## Finding the pressure that gives Ba2HfTiO6 (Fm-3m) a target minimum direct gap

We look for the pressure that brings the minimum direct gap of Ba2HfTiO6 (Fm-3m) to 2.45 eV, with a tolerance of 0.01 eV. Each run uses PBE in VASP. For this task, you pick your runs from 0, 3, 6 and 12 GPa and from nothing else.

The search begins at 0 GPa, which gives 2.40 eV. Since the first run sits at an end of the available range and falls short of the target, the search continues on the one side that is left. The next run uses 3 GPa and gives 2.45 eV. The value is within the tolerance, and the search ends after two runs.